To find a crystal among 10 crystals of space group Cm whose degree of spin polarisation near the Fermi level is 41 %, within 1 %, we run rev-vdW-DF2 calculations in VASP 6.6.1 for one candidate at a time. For each candidate the mean nearest-neighbour distance is already known from earlier calculations. These values are collected below.

\begin{tabular}{lr}
\hline
candidate & mean nearest-neighbour distance (Å) \\
\hline
CrFeCl4 & 2.417 \\
CrMoN3F3 & 1.773 \\
CrFeBr4 & 2.572 \\
CrFeI4 & 2.786 \\
Mn2P2Te3S3 & 2.324 \\
CuGeO2 & 1.942 \\
CdNiGe2O4 & 1.950 \\
MnMoAs2Cl2 & 2.439 \\
AlCo & 2.428 \\
FeCuI4 & 2.721 \\
\hline
\end{tabular}

Since earlier results for crystals of space group Cm show that a larger mean nearest-neighbour distance mostly goes with a lower degree of spin polarisation near the Fermi level, this trend serves as a guide in the search.

1. The search opens with Mn2P2Te3S3, whose degree of spin polarisation near the Fermi level is 46 %.
2. This is too high, so we turn to a crystal with a larger mean nearest-neighbour distance: CrFeCl4, with 2.417 Å. It gives 52 %.
3. With CrFeCl4 the result moved away from the target, so the mean nearest-neighbour distance does not account for everything. Being above the target, this points to a larger mean nearest-neighbour distance, so we try CrFeBr4 at 2.572 Å. It yields 41 %.

It matches the target of 41 %, and the search stops with this crystal.